Exercise: screening crystals that contain hydrogen by formation energy

Among 17 crystals that contain hydrogen, one with a formation energy of -1.66 eV/atom, within 0.08 eV/atom, is to be found. Candidates are calculated one by one with MACE-MPA-0 in MACE 0.3.16. We start from known values. The mean nearest-neighbour distance of each candidate has been calculated before, and the table shows the results.

| candidate | mean nearest-neighbour distance (Å) |
|---|---|
| MgZnH4Se2O10 (P-1) | 1.490 |
| Pb8Sb4H2O (I4/mmm) | 2.652 |
| LiSnH3 (P4mm) | 2.043 |
| CoH (rock salt) | 1.843 |
| LiMgH2 (P4/mmm) | 2.029 |
| InHO2 (Pmn2_1) | 1.448 |
| ScNbH2 (Pmmm) | 1.954 |
| GdYH2O4 (Pm) | 1.637 |
| AuHO2 (Pmn2_1) | 1.403 |
| Ba2H3NO6 (P-62m) | 1.381 |
| BaH2 (Pnma) | 2.659 |
| BaCaGe2H4O8 (I-4) | 1.457 |
| LuH2 (fluorite) | 2.169 |
| KH2N (I-4) | 1.473 |
| CrH2 (fluorite) | 1.778 |
| BaInCuH6 (F-43m) | 1.948 |
| Zn4AsPH2O10 (P1) | 1.573 |

Among crystals that contain hydrogen, a larger mean nearest-neighbour distance mostly goes with a higher formation energy, according to earlier results. This helps us choose the next candidate.

We start with AuHO2. The calculation gives -0.43 eV/atom. We are above the target, so we move to Ba2H3NO6, with a smaller mean nearest-neighbour distance of 1.381 Å. Its result is -1.71 eV/atom. Since this crystal meets the target, the search is finished after two runs.